We are looking among 11 films with (010) faces for one with an ionisation energy of 6.801 eV, give or take 0.100 eV. Each candidate is calculated separately with HSE06@PBE in GPAW. Before these calculations, the structures had been relaxed with PBE.

Earlier calculations provide the band gap for every candidate, listed in the following table.

\begin{tabular}{lrrr}
\hline
candidate & crystal structure & film & band gap (eV) \\
\hline
Ga2S3(010) & Cc & 6.6 Å & 2.981 \\
SiGe(010) & Pmm2 & 13.9 Å, H-capped & 1.556 \\
Zn3HgS4(010) & Cm & 5.9 Å & 3.089 \\
SiGe5(010) & Imm2 & 18.1 Å, H-capped & 1.028 \\
Al4As3F3(010) & Cm & 7.9 Å & 2.635 \\
MgSn2O3(010) & P2\_1/m & 6.0 Å & 2.401 \\
SnSiO4(010) & Cmmm & 13.0 Å & 3.069 \\
Ge3TeSeS(010) & Cm & 8.0 Å & 1.147 \\
Zn3CdHg2Se6(010) & Cm & 12.7 Å & 1.635 \\
MgZnO2(010) & Pmc2\_1 & 17.0 Å & 3.674 \\
Ge2Sn2Te3Se(010) & Cm & 8.6 Å & 1.028 \\
\hline
\end{tabular}

In earlier results for films with (010) faces, the ionisation energy was mostly higher where the band gap was larger. This tells us which candidate to try next. Starting with SiGe(010), we get 4.859 eV. The result falls short, so we pick Ga2S3(010), whose band gap is larger at 2.981 eV. We get 6.818 eV. So this crystal is the one we were looking for.